Goal: find the pressure at which CdTe (wurtzite) has a density of 6.0 g/cm³ (±0.1 g/cm³). All runs used PBEsol in VASP. Runs are only available at 0, 1.5, 3, 4.5 and 6 GPa.

First run at 3 GPa, result 6.2 g/cm³.

The value is too high, and since pressure raises the density, the next run uses 0 GPa. It gives 5.8 g/cm³.

A straight line through the last two runs reaches the target at about 1.5 GPa. The nearest available setting is 1.5 GPa, which gives 6.0 g/cm³.

That meets the target of 6.0 g/cm³ within the tolerance, so no further runs are needed.